The biaxial strain in the (0001) plane is sought at which MoS2 (P6_3/mmc) has a volume per atom of 16.03 Å³ within 0.06 Å³. Each run is a PBE+D3(BJ) calculation in GPAW. Calculations are available only at -4.5, -3, -1.5 and 0 %.

Starting at −3 % gives 16.41 Å³. Because stretching a crystal usually gives it more volume, a value that is too high calls for a move to −4.5 %. That setting gives 16.00 Å³. The target 16.03 Å³ is met within the tolerance, which ends the search after two runs. Interpolated between runs, 16.03 Å³ corresponds to about −4.39 %.